At which pressure does the volume per atom of LaNbAlPbO6 (F-43m) reach 11.8 Å³, within 0.1 Å³? Calculations with PBE in the unnamed plane-wave code answer this. Runs are available only at 0, 5, 10 and 20 GPa.

At 0 GPa, the first result is 12.3 Å³. So far the value was too high. The next setting, 5 GPa, lies on the side indicated by the fact that pressure lowers the volume per atom. Its result was 12.0 Å³.

A linear estimate points to roughly 8.3 GPa, so the next run is at the nearest setting, 10 GPa. It gives 11.7 Å³. The target of 11.8 Å³ is met within the tolerance, and the search is complete.